Calculations with PBE, done in Elk, are used to find the biaxial strain in the (0001) plane at which the Fermi velocity of TaB2 (P6/mmm) comes to 8.709 ×10⁵ m/s, within a tolerance of 0.010 ×10⁵ m/s. For reference, the available settings are -0.75, 0, +0.75 and +1.5 %, and no others.

We begin at +1.5 %, which gives 8.511 ×10⁵ m/s.

Since the first run already used the outermost setting and fell short, only one side of the range is left to try. With +0.75 %, the value comes out at 8.521 ×10⁵ m/s.

The value moved toward the target but did not reach it. Going further, to 0 %, gives 8.600 ×10⁵ m/s.

The last two points define a straight line that meets the target at about -1.03 %. At -0.75 %, the closest available setting, the value is 8.703 ×10⁵ m/s.

This falls within the tolerance, so the search is complete.